Setting the maximum zone-centre phonon frequency without LO shift of WMo2 (CdI2 type) by varying the biaxial strain in the (0001) plane

The question is which biaxial strain in the (0001) plane gives WMo2 (CdI2 type) a maximum zone-centre phonon frequency without LO shift of 240.25 cm⁻¹, with a tolerance of 0.90 cm⁻¹. r2SCAN calculations in VASP 6.6.1 settle it. The choice is limited to -1, -0.5, 0, +0.5 and +1 %, since calculations are possible at these settings and at no others.

The search begins at 0 %, with a result of 242.22 cm⁻¹.

Since the result is too high and a single run says nothing about direction, +0.5 % is tried next. The result is 237.95 cm⁻¹. Between the adjacent settings 0 % and +0.5 % the result crosses 240.25 cm⁻¹, but neither lands within the tolerance, so no available setting fits. The nearest result is 242.22 cm⁻¹, from 0 %. A straight line through both results meets the target at roughly +0.23 %.